# Searching crystals that contain caesium for a given minimum direct gap

Which of 11 crystals that contain caesium has a minimum direct gap of 2.545 eV, to within 0.100 eV? We calculate the minimum direct gap for one candidate at a time, using PBE in VASP.

From earlier calculations we have the formation energy for each candidate. These values are shown below.

| candidate | formation energy (eV/atom) |
|---|---|
| Cs3BiCl6 (Fm-3m) | −1.639 |
| Cs2TiCl6 (Fm-3m) | −1.886 |
| CsS2O6 (R-3m) | −0.612 |
| Cs2TlBiBr6 (Fm-3m) | −1.322 |
| CsKLaAgCl6 (F-43m) | −1.858 |
| CsLaCl4 (R-3m) | −2.307 |
| Cs2Mg3SeN2 (P6/mmm) | −0.318 |
| CsNaICl (R3m) | −1.650 |
| Cs2NaLaCl6 (Fm-3m) | −2.189 |
| CsKSnCl6 (F-43m) | −1.514 |
| Cs2InTlF6 (Fm-3m) | −2.537 |

Earlier results for crystals that contain caesium show that formation energy and minimum direct gap mostly move in opposite directions, so that a higher formation energy tends to go with a smaller value of minimum direct gap. We use this to guide the choice among the candidates.

We start with Cs2Mg3SeN2, for which the calculation gives 0.242 eV. The value lies below the target, so the next candidate should have a lower formation energy. We take CsKSnCl6, with −1.514 eV/atom, and obtain 2.550 eV. The result meets the condition, so this is the crystal sought, found after two runs.